# Bulk modulus among crystals that contain tungsten

Here the candidates are 12 crystals that contain tungsten, and the target is a bulk modulus of 350.16 GPa within 7.00 GPa. We compute it with PBEsol in VASP for one crystal at a time. The table below lists the formation energy for each candidate, taken from earlier calculations.

```json
[
  {"candidate": "Ta2WMoP4", "structure": "Pmm2", "formation energy (eV/atom)": -0.80},
  {"candidate": "WMoSi4", "structure": "P2", "formation energy (eV/atom)": -0.48},
  {"candidate": "VWB4", "structure": "Pmma", "formation energy (eV/atom)": -0.45},
  {"candidate": "RuWO5", "structure": "Amm2", "formation energy (eV/atom)": -1.65},
  {"candidate": "AlFe2W", "structure": "Heusler", "formation energy (eV/atom)": -0.25},
  {"candidate": "Ti2InW", "structure": "P4/mmm", "formation energy (eV/atom)": -0.21},
  {"candidate": "Re2W3", "structure": "R-3m", "formation energy (eV/atom)": 0.08},
  {"candidate": "Ta2PtW", "structure": "P4/mmm", "formation energy (eV/atom)": -0.28},
  {"candidate": "Nb2W3", "structure": "R-3m", "formation energy (eV/atom)": -0.07},
  {"candidate": "Ba2NiWO6", "structure": "Fm-3m", "formation energy (eV/atom)": -2.37},
  {"candidate": "TaW2", "structure": "Fmmm", "formation energy (eV/atom)": -0.07},
  {"candidate": "WS2", "structure": "Fd-3m", "formation energy (eV/atom)": -0.52}
]
```

Earlier results for crystals that contain tungsten show that those with a higher formation energy mostly have a higher bulk modulus. We use this to decide which candidate to try next.

1. The first candidate is Ti2InW, and its bulk modulus comes out as 146.12 GPa.
2. As the value falls short of the target, the next candidate is chosen with a higher formation energy. This is Re2W3 (0.08 eV/atom), which yields 351.82 GPa.

The answer is Re2W3: its result, 351.82 GPa, meets the target. In total, two runs were needed.